For TaMoSe4 (P-6m2), we look for the strain along [11-20] under uniaxial stress that gives a density of 7.668 g/cm³, accepting a deviation of 0.006 g/cm³. The runs are done with Quantum ESPRESSO at the rev-vdW-DF2 level. The runs can only be carried out at the following settings: -0.8, 0, +0.8 and +1.6 %.

We start at +0.8 % and obtain 7.655 g/cm³. Known from physics: stretching a crystal usually lowers its density. With the current value too low, the search moves to −0.8 % and obtains 7.726 g/cm³. Since the results at −0.8 % and +0.8 % bracket the target, the next run is at 0 %, in between. Result: 7.686 g/cm³. Since 0 % and +0.8 % are adjacent settings and their results lie on opposite sides of the target of 7.668 g/cm³, the search cannot go further. Neither is close enough. Of the two, +0.8 % comes nearer, giving 7.655 g/cm³. Drawing a straight line between the two results, the target would lie at about +0.46 %.

All of the runs discussed so far are gathered below, in the order in which they were made.

```
strain (%)  density (g/cm³)
0.8                   7.655
−0.8                  7.726
0                     7.686
```